A target electron affinity among films with (11-20) faces

There are 13 candidates, all films with (11-20) faces. The goal is an electron affinity of 5.1 eV, with a tolerance of 0.1 eV. Calculations use LDA in CP2K 2026.2, one crystal at a time. The structures were relaxed beforehand with PBEsol. Earlier calculations give the band gap of each candidate:

```
candidate,crystal structure,film,band gap (eV)
AlGa2SbAs2(11-20),P3m1,4.1 Å,1.5
NaSnN(11-20),P6_3mc,5.0 Å,0.4
Zn5Te3S2(11-20),R3m,6.1 Å,1.7
AlInP2(11-20),P3m1,14.0 Å,1.2
AlInSbAs(11-20),P3m1,4.3 Å,1.7
ZnCd3Se4(11-20),P3m1,10.5 Å,1.4
Hg5Se2S3(11-20),R3m,4.2 Å,1.3
NaBiTe2(11-20),R3m,7.9 Å,0.8
MnZnSe2(11-20),P3m1,6.1 Å,0.4
AlN(11-20),wurtzite,4.7 Å,2.1
Al2PN(11-20),P3m1,8.6 Å,1.0
AlGa2As2P(11-20),P3m1,5.9 Å,0.3
SiGe2Sn(11-20),P3m1,"6.2 Å, H-capped",1.8
```

Earlier results for films with (11-20) faces show a trend. Those with a larger band gap mostly have a smaller electron affinity. This guides the choice.

The search starts with ZnCd3Se4(11-20). The result is 4.4 eV. The value lies below the target. A candidate with a smaller band gap is needed. NaBiTe2(11-20), at 0.8 eV, gives 4.3 eV. The result for NaBiTe2(11-20) moved away from the target. This goes against the rule of thumb. The band gap alone does not decide the outcome. Since we are below the target, we choose a crystal with a smaller band gap. NaSnN(11-20), at 0.4 eV, gives 3.5 eV. Against expectation, NaSnN(11-20) moved the result away from the target. The band gap does not explain everything. Since the value is too low, we choose AlGa2As2P(11-20), whose band gap is smaller at 0.3 eV. The result is 5.1 eV. The result matches 5.1 eV. This crystal is the answer.